Search over biaxial strain in the (001) plane for a target Fermi velocity of LaH2 (fluorite)

At which biaxial strain in the (001) plane does the Fermi velocity of LaH2 (fluorite) reach 4.920 ×10⁵ m/s, within 0.007 ×10⁵ m/s? This is determined by calculations with PBE+SOC in FLEUR. Prior to these calculations, all structures had been relaxed with PBEsol. No settings other than 0, +1, +2 and +3 % can be run.

The search begins at 0 %, which gives 5.058 ×10⁵ m/s. +1 % was chosen next, because the first run, made at one end of the range, had given a value that was too high and left settings on only one side. It gave 5.024 ×10⁵ m/s. The value moved toward the target without reaching it. At +3 %, further along, 4.915 ×10⁵ m/s is obtained. The result lies within the tolerance of the target, so the search was ended after three runs. The interpolated setting for 4.920 ×10⁵ m/s is about +2.91 %.